Screening crystals that contain aluminium for a target longitudinal speed of sound

We screen 10 crystals that contain aluminium for a longitudinal speed of sound of 8.0 km/s, within 0.2 km/s, calculating one candidate after another with CHGNet 0.3.0 in the chgnet package.

Earlier calculations provide the mean nearest-neighbour distances below for the candidates.

\begin{tabular}{lrr}
\hline
candidate & structure & mean nearest-neighbour distance (Å) \\
\hline
InAlN2 & P3m1 & 1.9691 \\
AlSb & wurtzite & 2.6903 \\
SrTiAl2O6 & P4/mmm & 1.9819 \\
Y2AlN3 & Immm & 2.2531 \\
Al2MoO6 & P4\_2/mnm & 1.9234 \\
NaLaTaAlO6 & F-43m & 2.0817 \\
Al2BAs3 & P3m1 & 2.2915 \\
AlN & wurtzite & 1.9025 \\
AlCoAgO3 & Imm2 & 1.9901 \\
LaAl2 & cubic Laves & 3.0439 \\
\hline
\end{tabular}

Earlier results for crystals that contain aluminium show that those with a larger mean nearest-neighbour distance mostly have a lower longitudinal speed of sound, which guides the choice.

NaLaTaAlO6 comes first and gives 6.5 km/s. The result is too low. Next is AlN, whose mean nearest-neighbour distance is smaller (1.9025 Å), giving 9.8 km/s. A linear estimate from the last two results gives a mean nearest-neighbour distance of about 2.0002 Å. The closest remaining candidate, AlCoAgO3 at 1.9901 Å, yields 4.8 km/s. The last two results, joined by a straight line, point to a mean nearest-neighbour distance of about 1.9340 Å. The nearest candidate left is Al2MoO6 (1.9234 Å), which gives 8.1 km/s. This lies within tolerance, so this crystal is the one sought.